How to screen crystals that contain lutetium for a target mean nearest-neighbour distance

Using PBE in GPAW, we will calculate the mean nearest-neighbour distance of 10 crystals that contain lutetium one by one until we find one at 3.069 Å, allowing a deviation of 0.040 Å.

As a starting point, the known mean atomic mass of every candidate is listed in the table below.

| candidate | structure | mean atomic mass (u) |
|---|---|---|
| Lu2AlGaO6 | R3 | 54.3 |
| LuMgZn2 | Heusler | 82.5 |
| LuTiN2 | P4/mmm | 62.7 |
| LuIn2Si | P4/mmm | 108.2 |
| LuAg | CsCl type | 141.4 |
| LuAl2GaS6 | R3 | 49.1 |
| LuSi2 | P6/mmm | 77.0 |
| LuTiH4 | P4/mmm | 37.8 |
| SrLuCuS3 | Cmcm | 70.4 |
| LuScP2 | P4/mmm | 70.5 |

Here a trend helps: among crystals that contain lutetium, a higher mean atomic mass mostly goes with a larger mean nearest-neighbour distance, according to earlier results. This guides which candidate to try next. Starting with SrLuCuS3, the calculation yields 2.513 Å. Because the result is too low, we choose LuIn2Si, whose mean atomic mass of 108.2 u is higher. Its result is 3.017 Å. That falls short, so the next candidate is LuAg, with a higher mean atomic mass of 141.4 u. Its result is 3.090 Å. That value is close enough to the target of 3.069 Å, and this crystal is the one the search was after. It took three runs.